The aim is the pressure that brings the minimum direct gap of GaAlP2 (P3m1) to 1.933 eV within 0.030 eV. The calculations use LDA in VASP. Calculations are available only at 0, 5, 10 and 20 GPa.

A first run at 20 GPa returns 2.192 eV. At the extreme setting the first result was too high, which leaves settings on one side only. The next run, at 10 GPa, gave 1.935 eV. This value falls within the tolerance, and no further runs are needed.